**Picking one of the crystals of space group P31m that contain nitrogen by its band gap**

Which of these 12 crystals of space group P31m that contain nitrogen has a band gap of 1.836 eV, within 0.100 eV? To find out, I calculate the band gap for one candidate at a time with PBE in CP2K 2026.2. I should mention that the geometries were relaxed with PBEsol before these calculations were done.

The table below gives the known mean atomic mass of each candidate.

```
candidate      mean atomic mass (u)
Sc6Al3Ga2BN12                    28
Sc2AlGa3N6                       34
Ga3InBi2N6                       69
Sc6Al3GaB2N12                    25
YSc3Ga3In2N9                     44
B6PN5                            14
Al2Ga3InN6                       38
Ga3InSb2N6                       54
Sc2Al3InN6                       31
Ga5InN6                          46
Al3Ga2BN6                        26
Y2Ga3InN6                        49
```

Among crystals of space group P31m that contain nitrogen, a higher mean atomic mass has mostly gone with a smaller band gap in earlier results. That helped decide which candidate to try.

1. The first candidate was Sc6Al3GaB2N12, with a band gap of 2.263 eV.
2. The value is too high, so the next choice was Sc2Al3InN6, whose mean atomic mass is higher at 31 u. It came out at 2.689 eV.
3. Here the rule of thumb failed: Sc2Al3InN6 moved the result away from the target. Other things besides the mean atomic mass play a part, and the search went on. Since the result is above the target, I moved to a higher mean atomic mass and took YSc3Ga3In2N9 (44 u), which gave 1.869 eV.

Since that is close enough to 1.836 eV, this crystal is the one the search was meant to find, and the search ends after three runs.